**Which pressure brings the elastic constant C12 of ZnTe (zinc blende) to a set value?**

The task is to find the pressure at which ZnTe (zinc blende) has an elastic constant C12 of 46.7 GPa, within 1.0 GPa. Calculations with PBEsol in VASP 6.6.1 provide the answer. For this task, you pick your runs from 0, 1.5, 3 and 4.5 GPa and from nothing else.

Run one uses 0 GPa and returns 40.3 GPa. Since the first run sits at an end of the available range and falls short of the target, the search continues on the one side that is left. The next run uses 3 GPa and gives 54.0 GPa.

A straight line through the two latest points meets the target at roughly 1.4 GPa. At 1.5 GPa, the nearest setting, the result is 47.3 GPa. That meets the target within the tolerance. The search ends here, after three runs.